Which of 8 crystals that contain aluminium has a band gap of 2.345 eV, within 0.080 eV? I calculated the band gap with LDA in GPAW, one candidate at a time. The geometries were relaxed beforehand, using r2SCAN+D3(BJ). The mean atomic mass is already known for all candidates, as listed here:

| candidate | mean atomic mass (u) |
|---|---|
| Al2SeS (P-6m2) | 41.2 |
| AlGeTe3 (P-31m) | 96.5 |
| AlB3N4 (Imm2) | 14.4 |
| AlIn7S8 (Cm) | 68.0 |
| AlIn7Te8 (Cm) | 115.7 |
| AlB7N8 (P-6m2) | 13.4 |
| NbAlTe2Se2 (P-6m2) | 88.8 |
| AlIn7Se8 (Cm) | 91.4 |

Earlier results offer a useful hint for crystals that contain aluminium. Those with a higher mean atomic mass mostly have a smaller band gap, so I chose with that in mind.

I started with AlIn7Se8, which gives 0.379 eV. Since the value is too low, I chose AlB7N8, with a mean atomic mass of 13.4 u, which is lower. The result is 2.297 eV. So this is the crystal the search was meant to find.